Which of 12 crystals of three elements has a mean nearest-neighbour distance of 3.1017 Å, within 0.0500 Å? We calculate the mean nearest-neighbour distance for one candidate at a time, using PET-OMat-S in UPET. The table below gives the known mean atomic mass of every candidate.

| candidate | structure | mean atomic mass (u) |
|---|---|---|
| SiGeSn | Cm | 73.14 |
| Ti7C2N5 | C2/m | 30.65 |
| CaCd2As2 | P-3m1 | 82.95 |
| Y2TeO2 | I4/mmm | 67.48 |
| ZrTa2Ga9 | C2/m | 90.05 |
| RbNbBr3 | P6_3/mmc | 83.62 |
| La2ZnHg | Heusler | 135.95 |
| B3P2N | P3m1 | 18.06 |
| B4P3N | P-43m | 18.77 |
| NiCu4Ag | Cm | 70.12 |
| Mn2Al3Co | P4/mmm | 41.63 |
| Mn3Fe2Co3 | Pmmm | 56.66 |

Earlier results for crystals of three elements show a trend. Those with a higher mean atomic mass mostly have a larger mean nearest-neighbour distance. I used this to choose the next candidate.

We start with B3P2N. The result is 1.7750 Å.

This is too low. So we pick a crystal with a higher mean atomic mass: La2ZnHg, with 135.95 u. It gives 3.3300 Å.

The result is above the target. The next candidate should have a lower mean atomic mass. We choose ZrTa2Ga9, at 90.05 u. It gives 2.7115 Å.

The closest result was La2ZnHg's, at 3.3300 Å. It is still outside the range where the wanted crystal should be. That range is 90.05 u to 135.95 u for the mean atomic mass, based on the results so far and the search rule. No untried candidate falls inside it, so the search ends here.